A search of crystals that contain copper by elastic constant C12

I used PBEsol in VASP to find which of 11 crystals that contain copper reaches an elastic constant C12 of 42 GPa. The tolerance was 4 GPa, and each run covered one candidate.

I looked up the formation energy for each candidate in earlier calculations. The table below lists them.

```
candidate,structure,formation energy (eV/atom)
NaTiCuN2,P-4m2,-0.66
MgCu3O4,P4/mmm,-1.08
HfCu,CsCl type,-0.10
Cu7W,Fm-3m,0.34
Li2CuSb,Heusler,-0.28
Be2InCuS4,I-42m,-0.76
Ba2CuClO2,R-3m,-2.19
GaCu2Ag,F-43m,0.00
Sc2InCuO4,P-6m2,-2.49
KTiCuN2,P-4m2,-0.67
TaCu2Ir,P4/mmm,-0.04
```

Earlier results tell us something about crystals that contain copper. When the formation energy is higher, the elastic constant C12 is mostly higher too. I relied on that.

Cu7W came first. Its elastic constant C12 is 159 GPa.

That is too high. So the next candidate has a lower formation energy: MgCu3O4, at -1.08 eV/atom. It gives 125 GPa.

Too high, so I picked Ba2CuClO2, whose formation energy is lower at -2.19 eV/atom. Its result is 42 GPa.

That matches the target of 42 GPa. The search ends with this crystal, after three runs.